### Control of the volume per atom of GaInSb2 (P3m1) by strain along [0001] under uniaxial stress

This search seeks the strain along [0001] under uniaxial stress at which the volume per atom of GaInSb2 (P3m1) equals 31.367 Å³ within 0.040 Å³, computed with PBEsol in GPAW. Calculations are available only at -4.5, -3, -1.5 and 0 %.

The first run, at -3 %, gives 30.871 Å³. Because stretching a crystal usually gives it more volume, a value that is too low points to 0 %. It gives 31.360 Å³. This is within tolerance, and the search ends.